Finding the pressure at which Si2GeSnO8 (Immm) reaches a set change in volume per atom

We look for the pressure that brings the change in volume per atom of Si2GeSnO8 (Immm) to -3.3 %, within 0.2 %, calculating each setting with PBEsol in VASP 6.6.1. The settings available for the runs are 3, 6, 9 and 12 GPa, and no others.

Run one is at 12 GPa. It gives -4.3 %. The value from the first run, made at the extreme setting, is too low. With only one direction left, we take 9 GPa next. The result is -3.3 %. That meets the target: at 9 GPa the value is -3.3 %. This took two runs.